We look for the pressure that brings the change in volume per atom of Sr2HfSnO6 (P4/mmm) to -2.960 %, to within 0.200 %, calculating with MACE-MPA-0+D3(BJ) in MACE. Only the settings 2.5, 5, 7.5 and 10 GPa were available for the calculations.

We start at 10 GPa, which gives -5.363 %. Because the starting setting was already at the edge of the range, a result that is too low leaves the search with only one direction to move in. Trying 7.5 GPa next gives -4.185 %. Going by a straight line through the last two runs, the target lies at about 4.9 GPa. So the next run is at 5 GPa, the nearest possible setting, which gives -2.909 %. With this result inside the tolerance, we can stop the search.